# Biaxial strain in the (001) plane and the band gap of SiO2 (rutile)

The task is to locate the biaxial strain in the (001) plane for which the band gap of SiO2 (rutile) equals 7.842 eV, with a tolerance of 0.010 eV. All runs use G0W0@LDA in ABINIT 10.8.3. For the relaxation of the structures, which was done first, PBE was used. Calculations are available only at -1.5, -1, -0.5 and 0 %, so the question can be answered only for these settings.

For the first run, at 0 %, the value obtained is 7.660 eV.

Because the opening run at the extreme end of the range already produced a value below the target, the search could move in one direction only. At -0.5 % the result was 7.750 eV.

From a straight line through the latest two points, the target is expected at about -1.01 %. The next run therefore uses -1 %, the closest available setting, and yields 7.844 eV.

This lies within the tolerance, and the search ends.